Search among 10 crystals of space group Imma for one with a longitudinal speed of sound of 4.56 km/s, with a tolerance of 0.10 km/s. The longitudinal speed of sound of each candidate is calculated in turn, with MACE-MPA-0+D3(BJ) in MACE.

Mean nearest-neighbour distances for each candidate, from earlier calculations:

```json
[
  {"candidate": "Y2Cu2SeSO2", "mean nearest-neighbour distance (Å)": 2.3288},
  {"candidate": "ScInN2", "mean nearest-neighbour distance (Å)": 2.2606},
  {"candidate": "ZrSnS4", "mean nearest-neighbour distance (Å)": 2.5687},
  {"candidate": "KNbWO6", "mean nearest-neighbour distance (Å)": 2.0456},
  {"candidate": "Si2PbN4", "mean nearest-neighbour distance (Å)": 1.8941},
  {"candidate": "ZnAlInO4", "mean nearest-neighbour distance (Å)": 1.9839},
  {"candidate": "ZnAlGaO4", "mean nearest-neighbour distance (Å)": 1.9435},
  {"candidate": "ScZnAlO4", "mean nearest-neighbour distance (Å)": 1.9670},
  {"candidate": "Ca3SiS", "mean nearest-neighbour distance (Å)": 2.7292},
  {"candidate": "ScZnGaO4", "mean nearest-neighbour distance (Å)": 2.0206}
]
```

Earlier results for crystals of space group Imma show that those with a larger mean nearest-neighbour distance mostly have a lower longitudinal speed of sound. This guides the choice among the candidates.

The search starts with Si2PbN4, whose longitudinal speed of sound comes out at 7.49 km/s.

The result lies above the target, so the search moves to a larger mean nearest-neighbour distance. ZrSnS4, at 2.5687 Å, gives 4.55 km/s.

Found it. This crystal meets the tolerance after two runs.